We searched for the biaxial strain in the (0001) plane that brought the in-plane stress of AlGaB2N4 (P3m1) to 3.522 GPa, within 0.800 GPa, using MACE-MPA-0 calculations in MACE 0.3.16. Only the settings -1.5, -0.75, +0.75 and +1.5 % were accessible to the calculations.

We started at +1.5 %, which gave 7.651 GPa. The next setting followed from physics: more stretching needs more tensile stress. As the value was too high, we ran -0.75 %, which gave -4.139 GPa.

A straight line through the last two runs reached the target at about +0.71 %. The nearest available setting was +0.75 %, which gave 3.949 GPa. This met the requirement, and no further runs were made.